Among 12 point defects in crystals that contain tin, we look for a maximum gap near the Fermi level of 1.644 eV, within 0.090 eV. One candidate at a time, r2SCAN+D3(BJ)-ATM calculations in the unnamed plane-wave code give the maximum gap near the Fermi level. We start from the distance to the site's neighbours of each candidate, which earlier calculations provide. These values appear in the table below.

| candidate | crystal structure | defect | mean distance to neighbours (Å) |
|---|---|---|---|
| CdAg2SnSe2S2 | Fmm2 | 12.5% Zn | 2.42 |
| SnSe2 | CdI2 type | Sc-doped, cell of 27 atoms | 2.72 |
| CdAg2SnSeS3 | Cm | Zn-doped, cell of 32 atoms | 2.38 |
| TiSn3O8 | C222 | 16.7% Sb | 2.05 |
| Ca3SnO | Pm-3m | 25% Bi | 3.43 |
| Si7SnC8 | F-43m | 3.12% As | 2.25 |
| Ge2SnO6 | C2 | Ag-doped, cell of 36 atoms | 2.01 |
| BeSnAsP | Cc | Al-doped, cell of 32 atoms | 2.39 |
| Cu2ZnSnS4 | I-4 | B-doped, cell of 32 atoms | 1.98 |
| Sn2O3 | – | P-doped, sheet, cell of 30 atoms | 1.76 |
| Ca2SnO4 | Pbam | Cd-doped, cell of 28 atoms | 2.21 |
| Ga4SnSb2Te | I-42m | Bi-doped, cell of 32 atoms | 2.73 |

We choose candidates using a trend from earlier results for point defects in crystals that contain tin: where the distance to the site's neighbours is larger, the maximum gap near the Fermi level is mostly smaller.

We start with Zn-doped CdAg2SnSeS3, which gives 0.471 eV. We need a higher result, so we take P-doped Sn2O3, with a smaller distance to the site's neighbours of 1.76 Å. The calculation gives 1.664 eV. So this crystal is the one we look for, found after two runs.